Calculations with PBEsol in VASP determine at which biaxial strain in the (100) plane the band gap of Sr2TiSnO6 (I4/m) reaches 3.173 eV within 0.006 eV. The accessible settings are limited to -1.5, -1, -0.5 and 0 %.

At 0 %, the first run yields 3.046 eV.

The first run used an extreme setting and gave a value below the target, so only settings on one side remain. The next is −1 %, which gives 3.132 eV.

From a straight line through the last two results, the target lies at about −1.48 %. We run at −1.5 %, the nearest setting available, and obtain 3.174 eV.

This lies within tolerance, so the search stops after three runs.

For reference, the complete sequence of runs is tabulated below.

<table>
<tr><th>strain (%)</th><th>band gap (eV)</th></tr>
<tr><td>0</td><td>3.046</td></tr>
<tr><td>−1</td><td>3.132</td></tr>
<tr><td>−1.5</td><td>3.174</td></tr>
</table>